Using LDA in SIESTA 5.4.2, I searched for the thickness of a hydrogen-capped film with (001) faces at which Ge (diamond) has an ionisation energy of 5.12 eV, within 0.03 eV. Settings other than 4.3, 5.7, 7.1 and 8.5 Å could not be run, so only those values are covered.

A first run at 4.3 Å yields 5.43 eV. With the first run at the end of the range already too high, the search could only move one way. Running 5.7 Å gave 5.13 eV. So 5.7 Å does it, giving 5.13 eV, within range of 5.12 eV, after two runs.